Using GPAW with WC, I determine at which pressure the Fermi velocity of Na3In (I4/mmm) is 6.18 ×10⁵ m/s, to within 0.03 ×10⁵ m/s. The geometries had been relaxed with PBEsol before I ran these calculations. I can run the calculations only at the following settings: 0, 2, 4 and 6 GPa.

My first calculation is at 0 GPa, with a result of 5.73 ×10⁵ m/s. 2 GPa is my second choice: the first run sat at one end of the available settings and returned a value that was too low, so the remaining options all lie on one side. The run with 2 GPa gives 6.01 ×10⁵ m/s.

From a straight line through the last two results, I expect the target near 3.2 GPa. At 4 GPa, the nearest setting I can use, the result is 6.19 ×10⁵ m/s. This is close enough to 6.18 ×10⁵ m/s, so no further run is needed.